The target is a change in volume per atom of -2.9 % for ZnSiN2 (R-3m), within 0.1 %. The setting to vary is the pressure. Each run uses PBEsol in VASP 6.6.1. Only the following settings can be computed: 2, 4, 6 and 8 GPa.

First run: at 2 GPa, the value is -0.8 %.
An extreme setting was tried first. The value there is too high. Only one direction is left open. Setting 6 GPa is run next. It yields -2.3 %.
A straight line through the last two runs reaches the target at about 7.6 GPa. The nearest available setting is 8 GPa. It gives -2.9 %.
That lies within the tolerance. The search took three runs.

The table lists every run described above, in the order in which it was made.

```
pressure (GPa),change in volume (%)
2,-0.8
6,-2.3
8,-2.9
```